### Finding the number of layers that gives WMoSe4 (Pmmn) a chosen electron affinity

For WMoSe4 (Pmmn), the electron affinity depends on the number of layers. The search seeks an electron affinity of 4.09 eV, within 0.02 eV. The calculations use VASP with rev-vdW-DF2. The crystal structures had been relaxed with PBE+D3(BJ) before these calculations. The possible settings are 1, 2, 3 and 5 layers. Values between them were not calculated.

The first run, at 3 layers, gives 4.18 eV. The result is too high. A second run at 5 layers shows the direction. It gives 4.25 eV. The last run moved further from the target. The search turns to 2 layers. This yields 4.10 eV. This is within the tolerance, and the search ended.